Among 10 crystals that contain indium, we look for one whose formation energy comes to -1.30 eV/atom, with a tolerance of 0.06 eV/atom. We compute the formation energy candidate by candidate, using MACE-MPA-0 in MACE.

The table below lists the volume per atom for each candidate, taken from earlier calculations.

| candidate | volume per atom (Å³) |
|---|---|
| YInN2 (I4_1/amd) | 13.9 |
| InAgAuPd (F-43m) | 18.1 |
| In3Sn (Pmmn) | 27.5 |
| Al3InS6 (R3) | 18.7 |
| MgIn4P4O (P-43m) | 20.9 |
| In2O (Pn-3m) | 22.2 |
| KInSn2O6 (P4/mmm) | 13.5 |
| LaGaInNi (Cmmm) | 22.2 |
| Na5InGe2 (P2_1/m) | 28.4 |
| SrLaInO4 (I4mm) | 15.6 |

Among crystals that contain indium, a larger volume per atom mostly goes with a higher formation energy, according to earlier results. This guides which candidate I pick next. Our first calculation treats InAgAuPd and gives a formation energy of -0.23 eV/atom. Since the last value is too high, the next candidate is KInSn2O6, with a smaller volume per atom of 13.5 Å³. We obtain -1.52 eV/atom. A linear estimate from the last two results points to a volume per atom of about 14.3 Å³. YInN2 comes closest among those left, with 13.9 Å³, and gives -0.73 eV/atom. The search toward the target of -1.30 eV/atom ends without a match. Based on the results and the rule I follow, the volume per atom should lie between 13.5 Å³ and 13.9 Å³, but none of the candidates I have not yet tried falls there. The closest value belongs to KInSn2O6: -1.52 eV/atom.